We want a crystal with a maximum zone-centre phonon frequency without LO shift of 574.94 cm⁻¹, within 8.00 cm⁻¹, from a list of 17 crystals of space group I4mm that contain nitrogen. Method: SevenNet-l3i5, program: SevenNet, one candidate per run.

For a start, here is the volume per atom of each candidate from earlier calculations.

| candidate | volume per atom (Å³) |
|---|---|
| Zr2HfNb2N5 | 11.660 |
| Zr2HfCN2 | 12.379 |
| ScGaInN3 | 11.616 |
| HfNb2Mo2N5 | 10.944 |
| HfNb2V2N5 | 10.519 |
| YScInN3 | 13.242 |
| AlGaInN3 | 11.341 |
| TiTaNbN3 | 10.502 |
| Nb2AlCN2 | 10.494 |
| TaNb2CN2 | 11.155 |
| Nb2WCN2 | 10.926 |
| Ti2NbCN2 | 10.278 |
| Sc3AlInN5 | 11.332 |
| Ti2VCN2 | 9.517 |
| ZrHfTiN3 | 11.317 |
| Zr2NbCN2 | 12.138 |
| HfTi2CN2 | 10.668 |

The choice is guided by earlier results for crystals of space group I4mm that contain nitrogen, where a larger volume per atom mostly came with a lower maximum zone-centre phonon frequency without LO shift.

We started with Nb2AlCN2. Its maximum zone-centre phonon frequency without LO shift comes out at 650.42 cm⁻¹. Too high, so we chose Sc3AlInN5, with a larger volume per atom of 11.332 Å³. It gives 736.31 cm⁻¹. That went the wrong way for Sc3AlInN5. Volume per atom clearly isn't the whole story, but the search goes on. Since the value exceeds the target, the next candidate is YScInN3, whose volume per atom is larger at 13.242 Å³. Its result is 561.61 cm⁻¹. Below target. Next is Zr2HfCN2, with a smaller volume per atom (12.379 Å³). Result: 559.57 cm⁻¹. The result for Zr2HfCN2 goes against the guide, so there is more at play than volume per atom. We keep going. Being below the target, the result points to a smaller volume per atom. For Zr2NbCN2 (volume per atom 12.138 Å³), the calculation gave 567.21 cm⁻¹. That matches 574.94 cm⁻¹ within the tolerance, so this is our crystal.